To find where the mean nearest-neighbour distance of Cu (fcc) equals 2.857 Å within 0.010 Å, we vary the share of Cu replaced by Al and calculate each setting with PET-OMat-S in UPET. We compute this quantity only at 0, 25, 50, 75 and 100 %.

A first calculation at 75 % gives 2.771 Å.

A second run at 100 % gives 2.853 Å. It is needed because the first value is too low and one run does not show which way to move.

The result meets the tolerance, and no further runs are needed.